**Finding the pressure that gives Ca (fcc) its target Drude plasma energy**

This memo tracks a search: for Ca (fcc), what pressure brings the Drude plasma energy to 3.98 eV within 0.04 eV? Each run uses PBEsol in ABINIT. We can run the calculations at 0, 0.5, 1 and 2 GPa and at no other settings.

The first run, at 0 GPa, gives 4.11 eV.
Run one was already at the end of the range, and the value was too high. That leaves one direction to go, so the next run used 0.5 GPa. Result: 3.97 eV.
That is inside the tolerance, so the search stops here after two runs.
For the record, an interpolation between runs puts exactly 3.98 eV at about 0.464 GPa.